**Finding the strain along [010] under uniaxial stress at which Rb2Pd3Se4 (Fddd) reaches a target volume per atom**

Task: find the strain along [010] under uniaxial stress that gave Rb2Pd3Se4 (Fddd) a volume per atom of 27.37 Å³, to within 0.01 Å³. The calculations were done with r2SCAN in VASP 6.6.1. Runs could be carried out only at -0.5, 0, +0.5 and +1 %, so the search was restricted to these settings.

At 0 %, the first calculation gave 27.41 Å³.
Given a value that was too high, and given that stretching a crystal usually gives it more volume, the search moved to -0.5 %. The calculation returned 27.37 Å³.
This was within the tolerance of the target, and the search ended after two runs.